The goal is a crystal with a longitudinal speed of sound of 9.9 km/s, within 0.2 km/s, from a pool of 16 crystals that contain tin. Calculations with PET-OMAD-S, run in UPET 0.3.1, check the candidates one by one.

Earlier calculations supply one number per candidate, the mean nearest-neighbour distance:

```
candidate        structure  mean nearest-neighbour distance (Å)
HfSnSe4                I-4                                 2.52
HfSnO4              I4_1md                                 2.07
Si5Ge4Sn3C4           P3m1                                 2.16
LuZnSn        half-Heusler                                 2.80
CdAg2SnS4           Pmn2_1                                 2.45
WMo2Sn6               C222                                 2.88
Cd4Si2GeSnN8            P1                                 1.91
Si9Sn                  I-4                                 2.37
SnC7                 P-43m                                 1.70
SiGe3Sn2              Imm2                                 2.52
GeSn2Te2Se2           C2/m                                 2.81
Sn3PbSe4             Pm-3m                                 2.99
MgSn2Pb3Te6           C2/m                                 3.09
CsSnP               P6_3mc                                 2.90
MgAuSn        half-Heusler                                 2.78
CdSnBiSb               R3m                                 2.82
```

Among crystals that contain tin, a larger mean nearest-neighbour distance has mostly gone with a lower longitudinal speed of sound in earlier results, and the search uses this to pick candidates.

1. The search starts with SiGe3Sn2, whose longitudinal speed of sound turns out to be 4.3 km/s.
2. The result is too low. Aiming higher, we pick a candidate with a smaller mean nearest-neighbour distance, namely SnC7 with 1.70 Å, and obtain 10.0 km/s.

The value lies within the tolerance, which makes this crystal the answer to the search.